Matching a target transverse speed of sound among crystals of space group Pm-3m that contain bromine

This search uses PET-OMAD-S in UPET 0.3.1 to calculate the transverse speed of sound of 11 crystals of space group Pm-3m that contain bromine, one at a time, until one comes to 1.2 km/s within 0.1 km/s. Each candidate's mean atomic mass is already available. Here they are.

| candidate | mean atomic mass (u) |
|---|---|
| Li3AgBr4 | 56 |
| NaLi3Br4 | 45 |
| Rb3AgBr4 | 85 |
| Cu3AgBr4 | 77 |
| K3AgBr4 | 68 |
| Na4BrCl3 | 35 |
| Rb3KBr4 | 77 |
| Na3LiBr4 | 49 |
| Na3AgBr4 | 62 |
| CuAg3Br4 | 88 |
| Rb3NaBr4 | 75 |

The choice is guided by a trend seen earlier for crystals of space group Pm-3m that contain bromine: those with a higher mean atomic mass tend to have a lower transverse speed of sound. We start with Rb3KBr4. Its transverse speed of sound comes out at 1.5 km/s. That is too high, so a crystal with a higher mean atomic mass is next: CuAg3Br4, whose mean atomic mass is 88 u. It gives 1.2 km/s. This crystal fits the target, and the search ends here.